This search looks for the pressure that gives NiAu3 (Cu3Au type) a mean nearest-neighbour distance of 2.817 Å, within 0.002 Å. Each run is a calculation with PBE in CP2K. Runs were possible at a fixed set of values, namely 0, 2, 4, 6 and 8 GPa.

At 0 GPa, the first calculation yields 2.839 Å.

The result is too high. Basic physics says that pressure usually brings the atoms closer together. This makes 2 GPa the sensible next setting. It returns 2.828 Å.

Drawing a straight line through the last two results points to about 4.0 GPa. The closest setting we can use is 4 GPa. It gives 2.817 Å.

That is within the tolerance, so the search ends here.